Screening films that contain aluminium by minimum direct gap

The task is to find, among 10 films that contain aluminium, a crystal with a minimum direct gap of 1.64 eV, to within 0.07 eV. Each candidate is calculated separately with r2SCAN in VASP 6.6.1. For each candidate the mean nearest-neighbour distance is already known from previous calculations, as shown below.

| candidate | crystal structure | film | mean nearest-neighbour distance (Å) |
|---|---|---|---|
| Al4GeO8(001) | C2/m | 15.1 Å | 1.78 |
| AlIn2SbAs2(010) | Imm2 | 4.3 Å | 2.56 |
| AlInO3(11-20) | R3m | 8.1 Å | 1.89 |
| Al2GaBi3(010) | Imm2 | 13.5 Å | 2.75 |
| AlGa2Sb3(11-20) | P3m1 | 4.4 Å | 2.61 |
| NaAlSi(100) | P4/nmm | 8.2 Å | 2.69 |
| AlGa2As3(11-20) | P3m1 | 10.0 Å | 2.44 |
| Al3Ga2Sb5(100) | Imm2 | 8.7 Å | 2.65 |
| Al3InBAs5(11-20) | R3m | 7.9 Å | 2.34 |
| AlN(110) | rock salt | 15.7 Å | 1.97 |

Earlier results for films that contain aluminium show that those with a larger mean nearest-neighbour distance mostly have a smaller minimum direct gap. This guides the choice of the next candidate.

We start with Al3Ga2Sb5(100) and obtain a minimum direct gap of 0.97 eV. This is too low, so the next candidate has a smaller mean nearest-neighbour distance: Al3InBAs5(11-20), with 2.34 Å. It gives 1.40 eV. Since the value is below the target, the next choice is AlN(110), whose mean nearest-neighbour distance is smaller at 1.97 Å. The result is 1.68 eV. This crystal meets the target of 1.64 eV, and the search stops here.